At what biaxial strain in the (11-20) plane does the mean nearest-neighbour distance of MgTe (wurtzite) come to 2.8100 Å, within 0.0008 Å? Calculations with PET-MAD-S 1.6 in UPET provide the answer. I could run the calculations only at the following settings: 0, +0.8, +1.6 and +2.4 %.

At +0.8 %, the first calculation yielded 2.8056 Å. It is known that stretching a crystal usually moves its atoms apart. Because the current value was too low, this pointed to +2.4 % as the next setting, and the run there gave 2.8153 Å. A straight line through the last two runs reaches the target at about +1.53 %. The nearest available setting is +1.6 %, and it gave 2.8099 Å. The result meets the target of 2.8100 Å within the tolerance, which ended the search after three runs.